Calculations with PBE (VASP) were run on one candidate after the other to find which of 8 crystals that contain selenium has a volume per atom of 21.04 Å³, with a tolerance of 0.30 Å³.

Each candidate's mean atomic mass, known before the search, is shown below.

```
candidate           mean atomic mass (u)
Tl2Se (P4/mmm)                     162.6
GeSe3 (Cu3Au type)                  77.4
GaInSe (Cmmm)                       87.8
BiAs4Se (P4/mmm)                    97.9
Zn2BeSe3 (P3m1)                     62.8
Be2Se (Pnma)                        32.3
KPd2Se2I (I4/mmm)                   89.5
Mo2Se5 (P-3m1)                      83.8
```

Since, for crystals that contain selenium, a higher mean atomic mass has mostly been found together with a larger volume per atom, this trend served as a guide for the choice.

First in line is BiAs4Se, yielding 24.40 Å³. The value lies above the target. The search therefore moves to GeSe3, whose mean atomic mass of 77.4 u is lower, and obtains 21.00 Å³. The search stops with GeSe3, which gives 21.00 Å³ and so meets the target.